Screening crystals that contain strontium for a target formation energy

Among 10 crystals that contain strontium, the aim is to find one whose formation energy is -2.73 eV/atom, within 0.10 eV/atom. Each candidate is calculated in turn with PBE using SIESTA 5.4.2.

Earlier calculations provide the volume per atom for all candidates, shown in the table.

| candidate | structure | volume per atom (Å³) |
|---|---|---|
| SrCaZrSnO6 | P4/mmm | 14.1 |
| SrCoSO2 | P4/mmm | 14.7 |
| Sr2ZrTiO6 | P4/mmm | 13.4 |
| SrFe2P2 | I4/mmm | 16.5 |
| Sr2CaMoO6 | Fm-3m | 14.3 |
| SrCaCd2O4 | P4/mmm | 15.7 |
| SrZrGa2Pb2 | Amm2 | 27.6 |
| Sr3Ca4La | Im-3m | 43.5 |
| Ba3SrIn4O10 | P1 | 17.4 |
| SrRh2 | cubic Laves | 19.5 |

Earlier results for crystals that contain strontium show that those with a larger volume per atom mostly have a higher formation energy. This guides the choice of the next candidate.

For the first candidate, Sr2ZrTiO6, the result is -3.32 eV/atom. That is too low, so a crystal with a larger volume per atom comes next: Ba3SrIn4O10, whose volume per atom is 17.4 Å³. It gives -2.21 eV/atom. By a linear estimate from the last two results, the target lies near a volume per atom of 15.5 Å³. The closest remaining candidate is SrCaCd2O4 (15.7 Å³), which gives -1.82 eV/atom. The result for SrCaCd2O4 does not follow the rule of thumb and lies further from the target. Other factors besides the volume per atom play a part, and the search goes on. To bring the value down, a crystal with a smaller volume per atom is chosen: SrCaZrSnO6, at 14.1 Å³. It gives -2.77 eV/atom. With this result the target is met, and the search among the crystals is complete.